Choice of thickness of a film with (010) faces for a required electron affinity in MgZnCdO3 (Cm)

This memo tracks a search on MgZnCdO3 (Cm). The thickness of a film with (010) faces is varied until the electron affinity is 4.06 eV within 0.02 eV. All runs use PBEsol in the unnamed plane-wave code. Results can be obtained only for 5, 6.6, 8.3 and 10 Å.

First run, at 10 Å: 4.45 eV. Too high on the first run, which used an end setting. The remaining settings all lie on one side. Next: 8.3 Å. Result: 4.35 eV. The change helped but fell short. A run further out, at 6.6 Å, gives 4.28 eV. Right direction, too small a step. We go on to 5 Å. Result: 4.05 eV. This is within the tolerance. The search ends after four runs.